Using SCAN in VASP, the volume per atom is calculated for one candidate after another, in order to find which of 13 crystals of four elements reaches 12.60 Å³ within 0.80 Å³. For each candidate, the already known mean atomic mass is listed below.

| candidate | structure | mean atomic mass (u) |
|---|---|---|
| SrZrAl2O6 | I-42m | 33 |
| LaScB2O6 | R-3 | 30 |
| KScZr2O6 | Pmm2 | 36 |
| LaTaSn2O6 | Fm-3m | 65 |
| AlGa2In3As6 | P31m | 80 |
| KLaZr2O6 | Amm2 | 46 |
| Ta4NbCr3C4 | Pm | 85 |
| SrZrSeO2 | P4/mmm | 58 |
| Cs2Pb2I5Br | I4/mmm | 139 |
| ZrTiTa2N4 | Pmm2 | 70 |
| SrTi2SnO6 | P4/mmm | 40 |
| Cs2AgSbCl6 | Fm-3m | 71 |
| Sc2AlInO6 | R3 | 33 |

Earlier results for crystals of four elements show that those with a higher mean atomic mass mostly have a larger volume per atom. This guides the choice of candidates.

1. The search begins with SrZrSeO2. Its volume per atom is calculated to be 18.90 Å³.
2. As the value exceeds the target, the next candidate should have a lower mean atomic mass. This is SrTi2SnO6, at 40 u, which gives 11.94 Å³.

With 11.94 Å³, SrTi2SnO6 meets the target of 12.60 Å³. In total, two runs were needed.